Among 11 crystals of space group P31m, a crystal is sought whose maximum zone-centre phonon frequency without LO shift equals 439.6 cm⁻¹ to within 20.0 cm⁻¹. Candidates are calculated one after the other with PBE in the unnamed plane-wave code.

For each candidate, the volume per atom has been obtained in earlier calculations. These values are as follows.

| candidate | volume per atom (Å³) |
|---|---|
| AlGa5N6 | 11.6 |
| GaB5P6 | 13.0 |
| Al5GaP6 | 20.9 |
| Ga6Sb3As2P | 26.3 |
| In6As3P2N | 25.8 |
| Zn3Cd3TeSe3S2 | 26.3 |
| Al5InN6 | 11.4 |
| ScAl2In3N6 | 13.9 |
| Al5GaN6 | 10.8 |
| Zn3Pb3TeSe3S2 | 30.2 |
| GaIn5P6 | 25.4 |

Among crystals of space group P31m, a larger volume per atom has mostly gone with a lower maximum zone-centre phonon frequency without LO shift in earlier results, and the search makes use of this. A first calculation for GaIn5P6 yields 331.9 cm⁻¹. The result lies below the target. Moving to a smaller volume per atom, the next candidate is ScAl2In3N6, at 13.9 Å³, and it gives 663.6 cm⁻¹. A straight line through the last two results puts the target at a volume per atom of about 21.7 Å³. Of the remaining candidates, Al5GaP6 comes nearest (20.9 Å³), and it gives 426.8 cm⁻¹. The search is complete, since this crystal meets the target, 439.6 cm⁻¹.